Among 10 crystals of space group P-6m2, one with a maximum zone-centre phonon frequency without LO shift of 210.54 cm⁻¹ within 30.00 cm⁻¹ is sought. Candidates are calculated one after another using PBE in Quantum ESPRESSO. The volume per atom of every candidate is known from earlier calculations and is given in the following table.

| candidate | volume per atom (Å³) |
|---|---|
| Rb3BrCl2 | 39.307 |
| TaVN2 | 9.854 |
| LiInO2 | 12.715 |
| HfTiN2 | 10.713 |
| KPb2PCl2 | 29.875 |
| Sc2BeP2Se | 22.442 |
| Tl3I2Br | 42.666 |
| Mg2ZnO3 | 11.517 |
| YBe2N2Cl | 11.893 |
| Nb2CO | 11.372 |

Among crystals of space group P-6m2, a larger volume per atom has in earlier results mostly gone together with a lower maximum zone-centre phonon frequency without LO shift, and the selection follows this relation.

The initial calculation, for Mg2ZnO3, yields 566.31 cm⁻¹. This is too high, so a crystal with a larger volume per atom is taken next: KPb2PCl2, whose volume per atom is 29.875 Å³. It gives 225.64 cm⁻¹. This crystal thus meets the target of 210.54 cm⁻¹ within the tolerance and ends the search after two runs.